Candidates: 14 crystals that contain gallium. The density of each is calculated in turn with GFN1-xTB in tblite until one reaches 5.3 g/cm³ within 0.1 g/cm³. For guidance, the already known mean atomic mass of the candidates is tabulated below.

```
candidate             mean atomic mass (u)
Al2GaInP4 (P-42m)                     45.3
Al2Ga4As5P (P1)                       61.5
Al5Ga3As8 (P3m1)                      59.0
Al3GaAs2P2 (Fmm2)                     45.3
GaAlAs2 (Pm)                          61.6
AlGa3SbAsP2 (Aem2)                    61.8
Al2GaP3 (I-4m2)                       36.1
Al3Ga2As3P2 (R3m)                     50.7
Al4GaIn2P7 (Imm2)                     44.6
GaB5As2N4 (Amm2)                      27.5
Ga2In3As2P3 (Cm)                      72.7
Ga2In2AsP3 (Pm)                       67.1
AlGa2In3As3P3 (P31c)                  69.0
Ga5InAs6 (P3m1)                       76.1
```

Earlier results for crystals that contain gallium show that a higher mean atomic mass mostly goes with a higher density. This guides the choice among crystals that contain gallium.

The first candidate is AlGa3SbAsP2, with a density of 4.3 g/cm³. To raise the value, a crystal with a higher mean atomic mass is taken: Ga5InAs6, at 76.1 u. Its result is 5.2 g/cm³. This crystal is the one sought. The search is complete.